We calculate the lattice parameter a of AlAgAs2P2 (C2) with MACE-MPA-0 in MACE at several values of the pressure until it equals 10.350 Å within 0.006 Å. The calculations can be run at 0, 0.5, 1 and 1.5 GPa and at no other setting.

At 1 GPa: 10.333 Å. The value is too low. Since pressure usually shortens the lattice parameters, the next setting is 0 GPa, which gives 10.391 Å. Drawing a straight line through the last two results gives roughly 0.71 GPa. The closest setting, 0.5 GPa, yields 10.362 Å. Between neighbouring settings 0.5 GPa and 1 GPa the result passes 10.350 Å without coming within the tolerance. Best: 0.5 GPa, 10.362 Å. Interpolated estimate: about 0.71 GPa.